Finding the pressure at which LiZnAs (half-Heusler) reaches a target lattice parameter a

The task is to find the pressure at which LiZnAs (half-Heusler) has a lattice parameter a of 5.80 Å, to within 0.01 Å. Each run uses LDA in GPAW. Runs can only be done at 0, 1.5, 3, 4.5 and 6 GPa. Nothing in between is available.

At 3 GPa, the first calculation yields 5.72 Å.

So far the result is too low. It is known that pressure usually shortens the lattice parameters. This points to 0 GPa as the next setting, and it gives 5.80 Å.

The target of 5.80 Å is met within the tolerance, and the search finishes after two runs.